ZnO (wurtzite): finding the right biaxial strain in the (10-10) plane for a target mean nearest-neighbour distance

Looking for the biaxial strain in the (10-10) plane that puts the mean nearest-neighbour distance of ZnO (wurtzite) at 1.979 Å to within 0.001 Å, using PET-MAD-S 1.6 calculations in UPET. The available settings are limited to -0.8, 0, +0.8 and +1.6 %, and the answer must be sought among these.

At 0 % the first run comes out at 1.969 Å. +1.6 % is the next setting to try, since the current value is too low and stretching a crystal usually moves its atoms apart. It comes out at 1.978 Å. That is within the tolerance, so the search stops here after two runs.